It was to be found which of 9 crystals that contain nickel reaches a transverse speed of sound of 2.70 km/s, within 0.05 km/s. For this, the candidates were calculated one at a time with PET-OMat-S, using UPET.

Listed below is the mean nearest-neighbour distance of each candidate, taken from earlier calculations.

| candidate | structure | mean nearest-neighbour distance (Å) |
|---|---|---|
| TiNiWMo | F-43m | 2.67 |
| Ni3Ge2 | P-6m2 | 2.37 |
| CoNi3Pt4 | P4mm | 2.59 |
| Co2Ni2Pd | R-3m | 2.48 |
| CoNi2WSi8 | P4mm | 2.34 |
| NiPdSiGe | P2_1/m | 2.37 |
| FeNiPt2 | Pmmm | 2.64 |
| FeNi3B2 | Fmm2 | 2.13 |
| Co2NiPtSi8 | P2/m | 2.33 |

Among crystals that contain nickel, earlier results indicate that the transverse speed of sound is mostly lower where the mean nearest-neighbour distance is larger. This served as a guide in the search.

1. The search was started with CoNi3Pt4, which gave 2.24 km/s.
2. Too low, so the search moved to a smaller mean nearest-neighbour distance, choosing Ni3Ge2 at 2.37 Å. It gave 2.48 km/s.
3. The last two results, joined by a straight line, reach the target at a mean nearest-neighbour distance of about 2.17 Å. The candidate nearest to this, FeNi3B2 (2.13 Å), gave 3.50 km/s.
4. A straight line through the last two results puts the target at a mean nearest-neighbour distance of about 2.32 Å. Of the candidates left, Co2NiPtSi8 comes nearest (2.33 Å), and it gave 2.70 km/s.

With this value the target of 2.70 km/s is reached within the tolerance, and this crystal was taken as the answer after four runs.